Calculations with WC in SIESTA are made for one candidate at a time, to find which of 8 crystals of space group Fd-3m that contain oxygen has a density of 8.83 g/cm³ within 0.20 g/cm³.

Values of the mean atomic mass are known for all candidates and are summarised below.

| candidate | mean atomic mass (u) |
|---|---|
| AgO2 | 47 |
| Mn2Cd2O7 | 41 |
| Nb2Cd2O7 | 48 |
| Ta2Cd2O7 | 64 |
| AuO2 | 76 |
| Cd2Re2O7 | 64 |
| GeO2 | 35 |
| LiO2 | 13 |

Among crystals of space group Fd-3m that contain oxygen, a higher density is mostly seen where the mean atomic mass is higher, according to earlier results. This guides the selection.

As the first candidate, Nb2Cd2O7 is calculated, and its density comes out as 6.20 g/cm³. The value lies below the target. The next candidate, Cd2Re2O7, has a higher mean atomic mass (64 u) and yields 8.76 g/cm³. This crystal is therefore the one sought, and the search is ended.